The question is at what share of Li replaced by Na the lattice parameter b of LiC (Immm) reaches 5.090 Å, to within 0.030 Å. It is answered by calculations with r2SCAN in the unnamed code. For reference, the available settings are 0, 33.3, 50, 83.3 and 100 %, and no others.

At 100 % the calculation returns 5.400 Å.

As the opening run used the end-most setting and the result was too high, the search can only go one way from here. 83.3 % gave 5.322 Å.

The last two runs, joined by a straight line, point to roughly 34 %. Running at 33.3 %, the nearest available, gives 4.954 Å.

A straight line through the last two runs reaches the target at about 52 %. The nearest setting available is 50 %, which gives 5.093 Å.

Inside the tolerance, so no further runs are needed. Four runs in all.